Selecting among films with (11-20) faces by ionisation energy

This search covers 13 films with (11-20) faces. The target ionisation energy is 5.633 eV, with a tolerance of 0.050 eV. One candidate at a time is calculated with PBEsol, using Quantum ESPRESSO 7.5. The band gap of every candidate is known from earlier calculations. It is shown below.

```json
[
  {"candidate": "Al5As2P3(11-20)", "crystal structure": "R3m", "film": "3.9 Å", "band gap (eV)": 2.0},
  {"candidate": "Be3Si3AsP5(11-20)", "crystal structure": "–", "film": "11 Å, As at the surface", "band gap (eV)": 0.2},
  {"candidate": "LiNbO3(11-20)", "crystal structure": "R-3", "film": "10.4 Å", "band gap (eV)": 3.7},
  {"candidate": "MgZnTe2(11-20)", "crystal structure": "P3m1", "film": "4.4 Å", "band gap (eV)": 2.8},
  {"candidate": "Ge2TeSe(11-20)", "crystal structure": "R3m", "film": "6.1 Å", "band gap (eV)": 0.5},
  {"candidate": "Cd2SeS(11-20)", "crystal structure": "R-3m", "film": "3.9 Å", "band gap (eV)": 0.9},
  {"candidate": "Al3In2AsP4(11-20)", "crystal structure": "R3m", "film": "8.0 Å", "band gap (eV)": 1.3},
  {"candidate": "MgZnSe2(11-20)", "crystal structure": "R3m", "film": "8.2 Å", "band gap (eV)": 2.3},
  {"candidate": "Ga2InAs2P(11-20)", "crystal structure": "P3m1", "film": "6.1 Å", "band gap (eV)": 0.4},
  {"candidate": "CdHg2S3(11-20)", "crystal structure": "P3m1", "film": "4.2 Å", "band gap (eV)": 1.4},
  {"candidate": "BaPbH6(11-20)", "crystal structure": "R-3m", "film": "3.6 Å", "band gap (eV)": 0.9},
  {"candidate": "GaCuO2(11-20)", "crystal structure": "P6_3/mmc", "film": "4.5 Å", "band gap (eV)": 0.7},
  {"candidate": "ZnCd4Te4Se(11-20)", "crystal structure": "R3m", "film": "8.9 Å", "band gap (eV)": 1.4}
]
```

Within films with (11-20) faces, crystals with a larger band gap mostly show a higher ionisation energy. This comes from earlier results. It guides which candidate we try.

1. The first candidate is Al5As2P3(11-20). Its ionisation energy comes out at 5.869 eV.
2. The value lies above the target. So the next candidate should have a smaller band gap. We take CdHg2S3(11-20), whose band gap is 1.4 eV. The result is 5.630 eV.

The value meets the target of 5.633 eV. The search ends with this crystal.